Shear strain between [110] and [001] needed to reach a target band gap in ZnTe (zinc blende)

The task is to find the shear strain between [110] and [001] at which ZnTe (zinc blende) has a band gap of 1.16 eV, to within 0.01 eV. The calculations use PBEsol in VASP. Keep in mind that runs exist only for 0, +1.12, +2.25 and +3.38 %, so the answer must be one of these settings.

The search starts at 0 %, and the value there is 1.24 eV.

The search began at one boundary of the settings, where the value proved too high. Moving to the only side left, it tries +2.25 % and finds 1.16 eV.

This is within the tolerance, so the search ends here.